The aim was a density of 5.653 g/cm³ for ZnCu2GeTe4 (I-4), within 0.020 g/cm³, by adjusting the share of Te replaced by Se. All runs were PBEsol calculations in the unnamed code. Bear in mind that the only settings available for runs are 0, 25, 50, 75 and 100 %.

The first run, at 0 %, gave 6.059 g/cm³.

The first run used a setting at one end of the range, and its result was too high. That leaves only the settings on one side, so I tried 50 % next, which gave 5.899 g/cm³.

Still short of the target, though heading the right way, so I pushed on to 75 % and got 5.779 g/cm³.

The change was in the right direction, only too small. The next run, further on at 100 %, gave 5.639 g/cm³.

That falls within the tolerance, so no further runs were needed.

Exactly 5.653 g/cm³ would, by interpolation between the runs, correspond to about 97.5 %.